**Adjusting the density of Hf3N2 (R3m) by biaxial strain in the (10-10) plane**

Calculations with PBEsol in SIESTA 5.4.2 are carried out at several settings of biaxial strain in the (10-10) plane in order to determine where the density of Hf3N2 (R3m) reaches 13.45 g/cm³, within 0.03 g/cm³. Runs can be carried out at -1.6, -0.8, 0, +0.8 and +1.6 % only.

At 0 %, the starting point, the calculation returns 13.72 g/cm³. The present value is too high. As stretching a crystal usually lowers its density, the appropriate next setting is +1.6 %. The calculation at this setting gives 13.44 g/cm³. This is sufficiently close to 13.45 g/cm³, and the search concludes at this point. By interpolation between the runs, exactly 13.45 g/cm³ corresponds to a setting of approximately +1.543 %.